Which of 12 crystals of three elements has a maximum zone-centre phonon frequency without LO shift of 542.6 cm⁻¹, within 20.0 cm⁻¹? Candidates were calculated one at a time using SevenNet-l3i5 in SevenNet 0.13.0. The mean nearest-neighbour distance of each candidate was already known from earlier calculations and is listed below.

```
candidate  structure  mean nearest-neighbour distance (Å)
ThCo2Sn2      P4/nmm                               2.6605
TiTaO4         P-4m2                               1.9856
SiGe3Sn2          Cm                               2.5057
MgMn2Te3       P-3m1                               2.9148
Si3Pb4C         P3m1                               2.5063
Hf2GeO6         Immm                               2.1366
Ni2CuSn3        R-3c                               2.5358
CoNiB2        Pmn2_1                               1.9436
HfMo2N3        P-3m1                               2.2087
Ti3GaO6           R3                               1.9674
Na3AsSe3         R3c                               2.6610
LaScIn6       P4/mmm                               3.2178
```

For crystals of three elements, earlier results indicated that the maximum zone-centre phonon frequency without LO shift was mostly lower where the mean nearest-neighbour distance was larger. The search made use of this. CoNiB2 was calculated first. Its maximum zone-centre phonon frequency without LO shift came out at 687.2 cm⁻¹. Too high. The next candidate, HfMo2N3, had a larger mean nearest-neighbour distance (2.2087 Å) and gave 540.5 cm⁻¹. This crystal satisfied the criterion, and the search was closed.